Among 12 crystals that contain zinc, we look for an exciton binding energy of 0.67 eV, allowing 0.08 eV. Candidates are calculated one after another with HSE06+BSE in VASP 6.6.1. Before the calculations, the structures were relaxed using r2SCAN.

Earlier calculations give the energy of the first bright exciton of each candidate, listed below.

| candidate | structure | first bright exciton (eV) |
|---|---|---|
| TiZnCl6 | R-3 | 2.420 |
| Mg6ZnO7 | I4/mmm | 5.103 |
| MgTiZnSnO6 | R3 | 4.137 |
| ScZnGaO4 | R3m | 3.774 |
| TiZnO3 | R-3 | 4.371 |
| KZnF3 | cubic perovskite | 7.012 |
| HfZnF6 | R-3 | 7.345 |
| TiZn2SnO6 | R3 | 4.108 |
| TiZnF6 | R-3 | 4.674 |
| RbZnF3 | cubic perovskite | 6.795 |
| ZnTlF3 | cubic perovskite | 4.580 |
| ZrZnF6 | R-3 | 6.521 |

For crystals that contain zinc, earlier results suggest that the exciton binding energy is mostly larger where the energy of the first bright exciton is higher, and the search follows this trend.

1. MgTiZnSnO6 comes first, and its exciton binding energy is 0.48 eV.
2. The result is below the target. Next is TiZnO3, with a higher energy of the first bright exciton of 4.371 eV, giving 0.43 eV.
3. Against expectation, TiZnO3 moved the result away from the target. The energy of the first bright exciton is clearly only part of the picture, and we continue. Since the value falls short, we try TiZnF6, whose energy of the first bright exciton is higher at 4.674 eV. It gives 2.41 eV.
4. By a linear estimate the target lies at an energy of the first bright exciton of about 4.408 eV. ZnTlF3 (4.580 eV) is the nearest candidate left and gives 0.59 eV.

This is the crystal we were after, which completes the search.